We look for the biaxial strain in the (001) plane that brings the volume per atom of Ta2AsP (Imm2) to 16.842 Å³, allowing a deviation of 0.010 Å³. The runs are PBE calculations carried out in VASP. Calculations are available only at -0.5, 0, +0.5 and +1 %, so the answer has to be chosen from among these settings.

Starting at 0 %, the result is 16.751 Å³. As the value we have is too low, we use the fact that stretching a crystal usually gives it more volume to decide where to go next. This points to +0.5 %, for which the calculation gives 16.839 Å³. This meets the target of 16.842 Å³ within the tolerance, which ends the search.